### A crystal with the wanted volume per atom among crystals of space group R-3 that contain oxygen

Which of 10 crystals of space group R-3 that contain oxygen has a volume per atom of 11.957 Å³, to within 0.100 Å³? I answer it with SevenNet-0 in SevenNet 0.13.0, one candidate after another.

Here is the known mean atomic mass of every candidate.

| candidate | mean atomic mass (u) |
|---|---|
| MnCoO3 | 32 |
| CoSnO3 | 45 |
| Ba2LaTaO6 | 69 |
| Li16Nb2N8O | 16 |
| InFeO3 | 44 |
| TaAg2SbO6 | 61 |
| Sc2O3 | 28 |
| Na2TaSbO6 | 44 |
| MgSnO3 | 38 |
| La2ScTiO6 | 47 |

I let earlier results for crystals of space group R-3 that contain oxygen guide the choice. In those, the volume per atom is mostly larger where the mean atomic mass is higher.

The first candidate is La2ScTiO6, with a volume per atom of 12.951 Å³.

That is too high, so I take a crystal with a lower mean atomic mass next: MgSnO3, whose mean atomic mass is 38 u. It gives 11.738 Å³.

Too low, so I move to a higher mean atomic mass. InFeO3 has 44 u and comes out at 11.936 Å³.

This lies within the tolerance, so the search ends with this crystal after three runs.